## Searching crystals that contain arsenic for a chosen effective electron mass

In this example we search among 9 crystals that contain arsenic. The goal is an effective electron mass of 0.30 mₑ, within 0.04 mₑ. We run PBE+D3(BJ) calculations in the unnamed code, one candidate after another.

The next table shows one known value per candidate. It is the band gap, taken from earlier calculations.

| candidate | structure | band gap (eV) |
|---|---|---|
| Al2SbAs | P3m1 | 0.37 |
| AsP3H16F4 | Cm | 5.11 |
| LiAsO2 | P3m1 | 1.82 |
| GaB3AsN3 | Pmm2 | 0.79 |
| As2SeSBrCl | Pm | 1.24 |
| As2SeSBr2 | P2_1/m | 1.17 |
| AlB3AsN3 | Pmm2 | 0.78 |
| Hg3AsSe3SI | P6_3mc | 1.21 |
| AsPO4 | Pnma | 4.67 |

Earlier results for crystals that contain arsenic show a trend. Those with a larger band gap mostly have a larger effective electron mass. We use this to guide our choice. First we calculate Al2SbAs. The result is 0.11 mₑ. The target is higher than this. We move to a crystal with a larger band gap. That is As2SeSBrCl, at 1.24 eV. The result is 0.37 mₑ. By a straight line through the last two points, the target lies near 1.01 eV in band gap. As2SeSBr2 (1.17 eV) is nearest and gives 0.33 mₑ. That is a match. The crystal meets the target of 0.30 mₑ, and the search ends after three runs.